Calculations with PBEsol in VASP 6.6.1 were run on 12 crystals that contain copper, one at a time, to find one whose Grüneisen parameter reached 1.68 within 0.05. The shear modulus of each candidate was already known from earlier calculations:

```
candidate      structure  shear modulus (GPa)
AlCuIr2           P4/mmm               107.64
Cu6AuPd            Fm-3m                65.38
BaSrCu4O4          I-4m2                24.75
YInCu2           Heusler                42.88
Cu3Pd         Cu3Au type                58.26
ScCuSn      half-Heusler                58.07
ZnCu2GeTe4         I-42m                23.74
LiZnCu2          Heusler                28.46
SrCuP           P6_3/mmc                49.74
CuInS2             I-42d                26.57
CuPtSb2            P-3m1                33.85
Cu4IBr3            P-43m                13.82
```

Earlier results for crystals that contain copper showed that those with a higher shear modulus mostly had a larger Grüneisen parameter. This guided the choice of candidates.

The search began with AlCuIr2. Result: 2.14. To bring the value down toward the target, a lower shear modulus was tried: Cu6AuPd, at 65.38 GPa, which gave 2.14. Too high, so a crystal with a lower shear modulus was taken next: YInCu2 (shear modulus 42.88 GPa). It gave 1.99. Result too high. Moved to a lower shear modulus with CuInS2 (26.57 GPa): 0.84. A straight line through the last two results put the target at a shear modulus of about 38.48 GPa. Of those left, CuPtSb2 came nearest (33.85 GPa) and gave 1.98. From a straight line through the last two points, the target lay at a shear modulus of about 31.93 GPa. LiZnCu2, at 28.46 GPa, was the closest match left, and it gave 1.93. The search ended without a match. The results so far and the rule guiding the search indicated that the wanted crystal should have a shear modulus between 26.57 GPa and 28.46 GPa, but none of the untried candidates fell in that range. The closest result was that of LiZnCu2, at 1.93.